## Searching films that contain fluorine for a given ionisation energy

The question was which of 11 films that contain fluorine has an ionisation energy of 8.0 eV, within 0.3 eV. I calculated the ionisation energy one candidate at a time with HSE06@PBE in GPAW. For the geometries, I used structures relaxed with r2SCAN. For each candidate, the band gap is known from previous calculations:

```
candidate      crystal structure    film  band gap (eV)
SrAgSF(100)               P4/nmm   6.1 Å          1.625
CsAsF6(11-20)                R-3   7.4 Å          8.315
CaF2(111)               fluorite  18.8 Å          8.796
NaF(110)               rock salt  11.3 Å          6.980
LuF3(11-20)                P-3m1   7.7 Å          9.203
K2NaAlF6(110)              Fm-3m   8.6 Å          7.417
NaBF4(001)                  Cmcm  10.3 Å         10.046
LuOF(0001)                  R-3m  12.4 Å          6.143
KAsF6(11-20)                 R-3   7.4 Å          8.123
YOF(100)                  P4/nmm   9.5 Å          5.098
Cs3HF2(001)                 Immm  12.8 Å          3.269
```

Earlier results for films that contain fluorine show that those with a larger band gap mostly have a higher ionisation energy as well, so I used that to guide the choice.

Starting with SrAgSF(100), I got an ionisation energy of 4.4 eV. Too low, so I picked YOF(100), whose band gap of 5.098 eV is larger. Its result was 6.1 eV. Drawing a straight line through the last two points suggests a band gap of roughly 8.980 eV. The closest remaining candidate is CaF2(111), at 8.796 eV, which gave 9.9 eV. Going by a straight line through the last two results, a band gap of about 6.947 eV should hit the target. That made NaF(110), with 6.980 eV, the next choice, and it gave 8.0 eV. That puts it within the tolerance, so I stopped the search with this crystal.